Task: find which of 12 crystals that contain lithium had an effective hole mass of 1.5 mₑ, within 0.1 mₑ. The effective hole mass was calculated with vdW-DF-cx in SIESTA, one candidate at a time. Earlier calculations had given the band gap for every candidate. These values are listed below.

| candidate | structure | band gap (eV) |
|---|---|---|
| Li3Al2GaO6 | C2/m | 4.912 |
| LiNbSe2O7 | Cmcm | 2.314 |
| LiNbO2 | P6_3/mmc | 1.654 |
| LiNbO3 | R-3 | 3.842 |
| Na3LiH4 | Pm-3m | 3.556 |
| LiLa4AgO8 | Cmmm | 0.810 |
| LiZrAlPd | F-43m | 0.792 |
| Li3P | P6_3/mmc | 0.747 |
| LiHfAlPd | F-43m | 0.743 |
| Li2ZnO2 | P2_1/c | 2.258 |
| Li2HfWO6 | R3 | 3.033 |
| LiLa4AuO8 | Cmmm | 1.353 |

The next candidate was chosen using earlier results for crystals that contain lithium, in which a larger band gap mostly came with a larger effective hole mass.

Started with LiNbSe2O7, which gave 1.1 mₑ. To bring the value up toward the target, a larger band gap was tried: Na3LiH4, at 3.556 eV, which gave 1.1 mₑ. Too low, so a crystal with a larger band gap was taken next: Li3Al2GaO6 (band gap 4.912 eV). It gave 1.4 mₑ. Its result lay within the tolerance, so this was the crystal looked for. The search ended after three runs.